Calculations with PET-OMAD-S in UPET are used to find at which biaxial strain in the (001) plane the in-plane stress of Na2MgGeO4 (C2/m) equals 5.82 GPa, within 0.80 GPa. Calculations are available only at -3, -1.5, +1.5 and +3 %.

The first run, at -3 %, gives -8.73 GPa.

The value found up to this point is too low. More stretching needs more tensile stress, so the search moves to -1.5 %, where the result is -4.05 GPa.

The last two runs, joined by a straight line, point to about +1.7 %. The nearest setting on offer is +1.5 %. It gives 3.43 GPa.

Drawing a straight line through the last two results puts the target near +2.5 %. The run is made at +3 %, the nearest available setting, and gives 6.29 GPa.

This meets the target of 5.82 GPa within the tolerance, which ends the search.